In this section, the strain along [100] under uniaxial stress was sought at which the mean nearest-neighbour distance of Si9Ge (I-4m2) reached 2.3655 Å to within 0.0005 Å. The runs were made with SevenNet-l3i5 in SevenNet 0.13.0. Calculations could be performed at -1.6, -0.8, 0, +0.8 and +1.6 %, and at these settings alone.

At 0 %, the first calculation yielded 2.3746 Å. The value obtained so far was too high. Since stretching a crystal usually moves its atoms apart, the next run used -1.6 %, which gave 2.3654 Å. This result met the target of 2.3655 Å within the tolerance, which ended the search after two runs. Between the runs, a value of exactly 2.3655 Å was estimated to lie at about -1.583 %.